I searched for the biaxial strain in the (001) plane at which the calculated density of La3AlC (Pm-3m) equals 5.719 g/cm³ within 0.020 g/cm³. All runs used PET-MAD-S 1.6 in UPET 0.3.1. Only a fixed set of settings could be run, namely -3, -1.5, 0, +1.5 and +3 %.

I began at 0 %, which gave 5.458 g/cm³. The last result was too low, and because stretching a crystal usually lowers its density, the following run used -3 %. It returned 5.720 g/cm³. This is within the tolerance, so the search ended there after two runs.